The question is which of 12 crystals of the Cu3Au type that contain cobalt has an elastic constant C44 of 219.27 GPa, within 4.00 GPa. The elastic constant C44 is calculated one candidate at a time with PBEsol in VASP.

The mean nearest-neighbour distance of each candidate is known from earlier calculations. The values are listed below.

```
candidate  mean nearest-neighbour distance (Å)
Co3Ni                                    2.448
TaCo3                                    2.537
Co3Pd                                    2.539
MnCo3                                    2.429
CoNi3                                    2.449
ZrCo3                                    2.605
Co3Pt                                    2.549
FeCo3                                    2.464
Co3W                                     2.510
CoCu3                                    2.506
HfCo3                                    2.592
Co3Au                                    2.575
```

Earlier results for crystals of the Cu3Au type that contain cobalt show that those with a larger mean nearest-neighbour distance mostly have a lower elastic constant C44. This trend guides the choice of candidates.

The search begins with Co3Pt, which gives an elastic constant C44 of 164.43 GPa. The value is below the target. The next candidate needs a smaller mean nearest-neighbour distance. CoNi3 has 2.449 Å and gives 152.96 GPa. The result for CoNi3 runs against the rule. Clearly mean nearest-neighbour distance is not the only factor. To bring the value up, the next crystal needed a smaller mean nearest-neighbour distance. I took MnCo3, with 2.429 Å, and the result was 221.03 GPa. This is the crystal that was looked for. No further candidates need to be checked.